Screening crystals of space group I-42m by band gap

Which of 12 crystals of space group I-42m has a band gap of 1.55 eV, within 0.10 eV? The band gap is calculated with HSE06@PBE in GPAW 26.7.0, one candidate at a time. The structures used here are PBEsol relaxations. Each candidate's mean atomic mass, known beforehand, is given below.

| candidate | mean atomic mass (u) |
|---|---|
| MgAg2SiTe4 | 97.3 |
| ZrHf3Se8 | 104.9 |
| Al3InP4 | 40.0 |
| NaHf2BiO6 | 68.5 |
| CdAg2SiSe4 | 84.0 |
| Zn2InAgS4 | 60.2 |
| AlGa2InAs4 | 72.6 |
| La2WO6 | 62.0 |
| Cd4TeSeS2 | 90.0 |
| Li3PS4 | 22.5 |
| ZrGe3O8 | 36.4 |
| KAg2SbTe4 | 110.9 |

The choice is guided by earlier results for crystals of space group I-42m: where the mean atomic mass is higher, the band gap is mostly smaller. The first candidate is La2WO6, with a band gap of 5.81 eV. The result exceeds the target, so a crystal with a higher mean atomic mass follows. KAg2SbTe4, with 110.9 u, gives 0.80 eV. The last two results, joined by a straight line, reach the target at a mean atomic mass of about 103.6 u. Of those left, ZrHf3Se8 (104.9 u) is closest. It gives 1.54 eV. A match. Search finished after three runs.